This record asks which of 11 crystals that contain indium has a volume per atom of 9.9 Å³, to within 0.8 Å³. The volume per atom is calculated for one candidate at a time with PET-OMAD-S in UPET.

The table below gives the known mean atomic mass for every candidate.

```
candidate           mean atomic mass (u)
InP (zinc blende)                  72.90
In2BiSb (P-4m2)                   140.09
Rb2InAgCl6 (Fm-3m)                 60.63
AlIn6As7 (I-4m2)                   88.60
Ga4InAs2P3 (R3m)                   63.65
Ga3In2As5 (Imm2)                   81.34
In4SbAs2P (Pmm2)                   95.23
GaInSb2 (R3m)                     107.02
ScInB2N4 (P3m1)                    29.68
In2SiGeO7 (Cm)                     40.21
AlIn2SbP2 (Imm2)                   73.39
```

Earlier results for crystals that contain indium show that those with a higher mean atomic mass mostly have a larger volume per atom, and this guided the choice of candidates.

First candidate: In2BiSb, 36.2 Å³. To bring the value down, a candidate with a lower mean atomic mass is needed. ScInB2N4, whose mean atomic mass is 29.68 u, gives 10.2 Å³. The search ends with this crystal, whose result is within the tolerance.